One candidate at a time, optB88-vdW calculations in SIESTA are used to find which of 11 single layers reaches an electron affinity of 0.98 eV, to within 0.10 eV. Relaxation of the structures had been done with rev-vdW-DF2 in advance.

The table below lists the band gap for each candidate, as obtained in earlier calculations.

```
candidate,band gap (eV)
BN,4.689
Sb2Se3,0.921
Sc2Ge2S5,1.131
BAs,0.943
SnPbCl2O2,2.071
Pb3SO6,2.739
Ge2SeS,1.422
ScHO2,4.490
LiAgReI6,0.353
CrCl3,1.839
Ge4Se3S,1.340
```

In earlier results for single layers, the electron affinity is mostly smaller where the band gap is larger. This was taken as a guide for the search among single layers.

Starting with BAs, an electron affinity of 4.14 eV is obtained. Too high. Next is ScHO2, whose band gap is larger (4.490 eV). Result: 0.96 eV. The crystal sought is therefore this one. No further candidates were examined.